Calculations at the r2SCAN level with VASP were used to find the strain along [0001] under uniaxial stress for which the band gap of Si2H2O3 (R-3) equals 6.870 eV to within 0.004 eV. The crystal structures had been relaxed beforehand with r2SCAN+D3(BJ). The available settings are restricted to -1.2, 0, +1.2 and +2.4 %.

A value of 6.893 eV resulted from the initial run at 0 %. As the result exceeded the target and one run does not indicate the direction, a second calculation was performed at +1.2 %, yielding 6.923 eV.

A linear estimate based on the last two results places the target near -0.9 %. The closest available setting is -1.2 %, at which 6.872 eV was obtained. This result agrees with the target within the tolerance, so that no further runs were required.

The following table collects every run described in this section, in the sequence in which it was carried out.

| strain (%) | band gap (eV) |
|---|---|
| 0 | 6.893 |
| 1.2 | 6.923 |
| -1.2 | 6.872 |